### Adjusting the biaxial strain in the (001) plane to obtain a chosen mean nearest-neighbour distance for Ga2InAs3 (I-4m2)

Using tblite with GFN1-xTB, runs at several settings were made to find the biaxial strain in the (001) plane at which the mean nearest-neighbour distance of Ga2InAs3 (I-4m2) is 2.499 Å, within 0.001 Å. Only the settings -1.2, 0, +1.2 and +2.4 % were available for the runs.

Starting at 0 %, the calculation returns 2.490 Å. It is known that stretching a crystal usually moves its atoms apart. As the current value was too low, this pointed towards +2.4 %, and that run returned 2.507 Å.

The last two runs give a straight line that meets the target at roughly +1.3 %, and the run at the closest available setting, +1.2 %, gives 2.499 Å. This meets the target of 2.499 Å within the tolerance, which brought the search to an end.